This search concerns 13 crystals of space group P4/mmm, of which one with a density within 0.3 g/cm³ of 16.7 g/cm³ is to be found. Each candidate is evaluated separately in the unnamed code with PBEsol.

The mean atomic mass of each candidate is already known and is listed below.

| candidate | mean atomic mass (u) |
|---|---|
| NaNbSO2 | 35.99 |
| Cu2PtRh | 106.27 |
| ReMoO6 | 47.27 |
| CuIr | 127.88 |
| SrSn2PbO6 | 62.82 |
| TiTa2VC4 | 63.59 |
| ZrZn4Bi2As2 | 102.28 |
| Ni5SiAs | 56.64 |
| Fe2CoPd | 69.26 |
| AlIrBi2O6 | 73.32 |
| SrTiBi2O6 | 64.94 |
| Al3NiRu2 | 56.96 |
| TiGa2Ag | 73.80 |

The choice of candidates is guided by earlier results for crystals of space group P4/mmm, in which a higher mean atomic mass mostly goes with a higher density.

SrSn2PbO6 was calculated first and yielded 7.8 g/cm³.

Being below the target, the result points to a higher mean atomic mass. For CuIr (mean atomic mass 127.88 u), the calculation gave 16.5 g/cm³.

This crystal reproduces 16.7 g/cm³ within the tolerance and is therefore the one that was looked for.